### Dependence of the uniaxial stress of BP (zinc blende) on strain along [110] under uniaxial stress

For BP (zinc blende), the strain along [110] under uniaxial stress is sought that gives a uniaxial stress of 3.19 GPa, with a tolerance of 0.70 GPa. All runs use BLYP in the unnamed plane-wave code. The available settings are limited to -2, -1, +1 and +2 %, and each run uses one of these.

At −1 % the first result is −3.72 GPa. At this stage the result is too low, and more stretching needs more tensile stress. Setting +2 % is therefore run next. It gives 6.76 GPa. A straight line through the last two runs reaches the target at about +1.0 %. The nearest available setting is +1 %, which gives 3.48 GPa. With this result inside the tolerance, the search is concluded.

The following table lists the runs in full, in the order in which they were done.

| strain (%) | uniaxial stress (GPa) |
|---|---|
| −1 | −3.72 |
| 2 | 6.76 |
| 1 | 3.48 |